Search over pressure for a target volume per atom of ZnGe4S5 (I4/mmm)

At which pressure does the volume per atom of ZnGe4S5 (I4/mmm) reach 17.45 Å³, within 0.07 Å³? Calculations with PBEsol in Quantum ESPRESSO 7.5 answer this. Results can be obtained at 0, 2, 4 and 6 GPa only.

The first run is at 0 GPa and gives 18.46 Å³. So far the value is too high. It is known that pressure lowers the volume per atom. This points to 4 GPa as the next setting. The result is 17.49 Å³. With 17.49 Å³ at 4 GPa, the target of 17.45 Å³ is met.